Among 13 crystals of space group Pnnm, we want the one whose volume per atom lies within 0.800 Å³ of 17.833 Å³. We calculate the volume per atom for one candidate at a time with MACE-MPA-0, using MACE. We already have the mean atomic mass for all candidates, as listed here.

```
candidate  mean atomic mass (u)
RuSb2                    114.86
Al2SiO5                   20.26
Nb2C                      65.94
FeP2                      39.26
LaAuO2                    91.97
FeAs2                     68.56
InTe                     121.21
GaHO2                     25.68
CoPdSn2                  100.69
MnS2                      39.69
Mg3B2O6                   17.32
InSe                      96.90
InS                       73.44
```

Among crystals of space group Pnnm, a higher mean atomic mass has mostly gone with a larger volume per atom in earlier results, and this guides which candidate to try next. We start with Nb2C. It gives 14.028 Å³. To bring the value up toward the target, we try a higher mean atomic mass. LaAuO2, at 91.97 u, gives 17.444 Å³. That meets the requirement, and this crystal is the one the search was after. The search took two runs.